Using UPET 0.3.1 at the PET-OMAD-S level, I search for the pressure that brings the lattice parameter b of Li2BiSbS4 (Pmma) to 5.291 Å, with a tolerance of 0.002 Å. For this question I was limited to 0, 0.5, 1 and 1.5 GPa.

I start at 0 GPa and obtain 5.301 Å. At this point my result was too high. It is known that pressure usually shortens the lattice parameters, so the next setting I chose was 1 GPa, and it yielded 5.280 Å. Following a straight line through the last two runs, the target should lie near 0.48 GPa. The nearest available setting, 0.5 GPa, gives 5.291 Å. This matches the target of 5.291 Å within the tolerance, so I stopped the search after three runs.